Locating a specified maximum zone-centre phonon frequency without LO shift among crystals of two elements

The search covers 10 crystals of two elements. Target: a maximum zone-centre phonon frequency without LO shift of 269.32 cm⁻¹, tolerance 5.00 cm⁻¹. Each candidate is calculated separately with SevenNet-l3i5 in SevenNet 0.13.0. For each candidate, mean nearest-neighbour distance is already available from earlier calculations:

```
candidate           mean nearest-neighbour distance (Å)
TiPt (CsCl type)                                 2.7537
MnPt (CsCl type)                                 2.7084
Fe7Ni (Fm-3m)                                    2.5417
Ga2Ir (P4/mmm)                                   2.5901
CrH2 (fluorite)                                  1.7785
ZrNi3 (Cu3Au type)                               2.6494
Fe2Ni (I4/mmm)                                   2.5126
FePt (CsCl type)                                 2.6536
Ni3Bi4 (C2/m)                                    2.7374
WMo (Cmmm)                                       2.7471
```

Among crystals of two elements, mean nearest-neighbour distance and maximum zone-centre phonon frequency without LO shift mostly move in opposite directions in earlier results: a larger mean nearest-neighbour distance goes with a lower maximum zone-centre phonon frequency without LO shift. The search uses this. Candidate 1: Fe7Ni. Result: 275.96 cm⁻¹. To bring the value down, a crystal with a larger mean nearest-neighbour distance is taken: Ga2Ir, at 2.5901 Å. Its result is 268.86 cm⁻¹. Result accepted: Ga2Ir, with 268.86 cm⁻¹. This meets the target of 269.32 cm⁻¹ after two runs.